Determination of the pressure at which SiSn (P6_3mc) attains a prescribed volume per atom

It is asked at which pressure the volume per atom of SiSn (P6_3mc) reaches 26.63 Å³, within 0.10 Å³. The question is answered by calculations with GFN1-xTB in tblite 0.8.0. The settings open to calculation are restricted to 0, 2, 4, 6 and 8 GPa.

The starting point is 0 GPa, for which 27.54 Å³ is found. The value obtained so far is too high. Since pressure lowers the volume per atom, the next run is made at 2 GPa, which gives 26.59 Å³. With this result the target of 26.63 Å³ is reached within the tolerance, and the search is ended.